### Finding the biaxial strain in the (10-10) plane at which CdS (wurtzite) reaches the wanted maximum zone-centre phonon frequency without LO shift

The question was what biaxial strain in the (10-10) plane brings the maximum zone-centre phonon frequency without LO shift of CdS (wurtzite) to 294.0 cm⁻¹, give or take 0.9 cm⁻¹. I searched for the answer with PBEsol in VASP. Runs are possible only at -2, -1, 0, +1 and +2 %.

Starting at -2 %, I got a value of 303.1 cm⁻¹. The value from my first run was too high, and that run had used the last setting available in that direction. That left one side only, so I tried -1 % and got 299.9 cm⁻¹.

A linear estimate from the two latest runs gives about +0.8 %. The nearest available setting is +1 %, and there the result was 291.8 cm⁻¹. Following a straight line through the last two results, I expected the target near +0.5 %. So I tried 0 %, the nearest setting, and got 296.3 cm⁻¹. I ended without a setting that works. 0 % and +1 % are adjacent settings whose results bracket 294.0 cm⁻¹, yet both miss the tolerance. +1 % comes closest at 291.8 cm⁻¹, and interpolating linearly puts the target near +0.5 %.

For reference, this table lists every run from above in the order it was made.

| strain (%) | max. phonon at Γ, no LO shift (cm⁻¹) |
|---|---|
| -2 | 303.1 |
| -1 | 299.9 |
| 1 | 291.8 |
| 0 | 296.3 |